Which of 10 films that contain sulfur has a work function of 5.222 eV, within 0.060 eV? The work function is calculated with LDA in Quantum ESPRESSO, one candidate at a time. The table below shows each candidate's mean nearest-neighbour distance, as found in earlier calculations.

| candidate | crystal structure | film | mean nearest-neighbour distance (Å) |
|---|---|---|---|
| MnS(110) | rock salt | 5.1 Å | 2.267 |
| IrSbS(100) | Pmn2_1 | 7.7 Å | 2.341 |
| Pb2SeS(010) | C2/m | 6.3 Å | 2.848 |
| WMoC2S2(010) | Cm | 5.6 Å | 1.894 |
| PdS2(010) | Pbca | 8.4 Å | 2.137 |
| V5S2O8(100) | – | 11 Å, S at the surface | 1.882 |
| Mn3SeS2(010) | Immm | 9.8 Å | 2.382 |
| Sc2SeS2(100) | I-4m2 | 11.3 Å | 2.430 |
| Pb5SeS4(100) | I4/mmm | 6.3 Å | 2.769 |
| ZrS(001) | P4/nmm | 21.4 Å | 2.557 |

The choice is guided by a trend seen earlier for films that contain sulfur: those with a larger mean nearest-neighbour distance tend to have a smaller work function. For the first candidate, ZrS(001), the calculated work function is 3.601 eV. Below target. Next is WMoC2S2(010), chosen for its smaller mean nearest-neighbour distance (1.894 Å), and it gives 5.516 eV. That is too high, so a crystal with a larger mean nearest-neighbour distance is next: PdS2(010), whose mean nearest-neighbour distance is 2.137 Å. It gives 5.169 eV. That matches 5.222 eV closely enough, so this crystal is the one.